To find a shear modulus of 120.3 GPa, within 6.0 GPa, among 14 crystals that contain carbon, we calculate the shear modulus of single candidates in turn, with PET-OMAD-S in UPET 0.3.1. We start from values of formation energy that were already calculated for every candidate:

\begin{tabular}{lr}
\hline
candidate & formation energy (eV/atom) \\
\hline
LiCuB2C2 (Imm2) & -0.0799 \\
Nb2MoCN2 (P3m1) & -0.7328 \\
HfTiNb2C2N2 (P3m1) & -1.1673 \\
ZrSiGeC (P3m1) & -0.1080 \\
ZrWC (Ima2) & -0.0046 \\
Ti2MoCN2 (Imm2) & -1.2101 \\
Sc3ZrB2C4 (Amm2) & -0.6598 \\
Ta3P2C (R32) & -0.6334 \\
Nb8CN7 (C2/m) & -1.2590 \\
TaNbW2C2N2 (Pmm2) & -0.7495 \\
HfWSiC (Pmmm) & 0.2904 \\
TaNb3C4 (Pm-3m) & -0.6449 \\
VGaC2 (P6\_3mc) & 0.4068 \\
V2W2B3C (Cm) & -0.4994 \\
\hline
\end{tabular}

For crystals that contain carbon, earlier results suggest that formation energy and shear modulus mostly move in opposite directions. A candidate with a higher formation energy is therefore likely to have a lower shear modulus, and we choose accordingly.

1. The first candidate is HfTiNb2C2N2, and its shear modulus comes out as 131.7 GPa.
2. The value lies above the target. Moving to a higher formation energy, we calculate TaNbW2C2N2, whose formation energy is -0.7495 eV/atom, and get 217.3 GPa.
3. Contrary to the rule of thumb, TaNbW2C2N2 took us further from the target. The formation energy is evidently not the only factor, so we carry on. Since we are above the target, we choose a crystal with a higher formation energy. HfWSiC, at 0.2904 eV/atom, gives 86.0 GPa.
4. The last two results, joined by a straight line, reach the target at a formation energy of roughly 0.0187 eV/atom. ZrWC, with -0.0046 eV/atom, is the nearest candidate left, and its result is 118.6 GPa.

That is close enough to the target of 120.3 GPa, so this crystal is our answer.